The task is to find, among 13 sheets that contain tellurium, one with a band gap of 1.47 eV (within 0.03 eV). Candidates are calculated one by one using HSE06+D3 in VASP 6.6.1. We have the mean nearest-neighbour distance for all candidates from earlier calculations. They are listed here.

```
candidate          form  mean nearest-neighbour distance (Å)
SiSbTe3    single layer                                 2.58
GeSbTe3    single layer                                 2.65
As2Te2S        2 layers                                 2.73
YSiTe3     single layer                                 2.59
InGeTe3        2 layers                                 2.62
SiTe2          2 layers                                 2.51
Bi2Te3         2 layers                                 3.08
InSiTe3        2 layers                                 2.56
In2TeSe        2 layers                                 2.74
ScSiTe3        2 layers                                 2.55
Sb2Te2Se   single layer                                 2.90
SiBiTe3        3 layers                                 2.60
Sn4TeS7        2 layers                                 2.59
```

In earlier results for sheets that contain tellurium, the band gap was mostly smaller where the mean nearest-neighbour distance was larger. This helps decide which candidate to try. First up is GeSbTe3, with a band gap of 1.21 eV. Since the result is too low, we turn to SiTe2, which has a smaller mean nearest-neighbour distance (2.51 Å). It gives 1.93 eV. The linear estimate is a mean nearest-neighbour distance of about 2.60 Å. SiBiTe3, whose mean nearest-neighbour distance is 2.60 Å, comes nearest and gives 1.51 eV. Drawing a straight line through the last two results, the target should lie near a mean nearest-neighbour distance of 2.61 Å. The closest remaining candidate is InGeTe3 (2.62 Å), which gave 1.47 eV. That matches 1.47 eV within the tolerance, so this is our crystal.